We search 8 crystals that contain tungsten for a density of states near the Fermi level of 0.26 states/eV per atom, allowing 0.03 states/eV per atom. One candidate at a time is calculated with PBE in VASP. The geometries are those obtained by relaxing each crystal with PBEsol.

Each candidate comes with its mean atomic mass, which is already known:

```
candidate   structure  mean atomic mass (u)
TiWO5            Amm2                  44.5
ZrWSi2           Pmmm                  82.8
PtWGe2        Heusler                 131.0
Ta2W3CN4       I4/mmm                  98.1
WMo2Si2Ge4       C2/m                  80.3
TiWSi2           Imm2                  72.0
TiTaW            Imma                 137.6
PtW              R-3m                 189.5
```

The choice of candidate rests on a trend from earlier results for crystals that contain tungsten. Those with a higher mean atomic mass mostly show a higher density of states near the Fermi level. For the first candidate, WMo2Si2Ge4, the result is 0.16 states/eV per atom. Too low, so we move to a higher mean atomic mass. For Ta2W3CN4, with 98.1 u, the result is 0.25 states/eV per atom. Its value matches the target of 0.26 states/eV per atom within the tolerance, so this is the crystal we were looking for.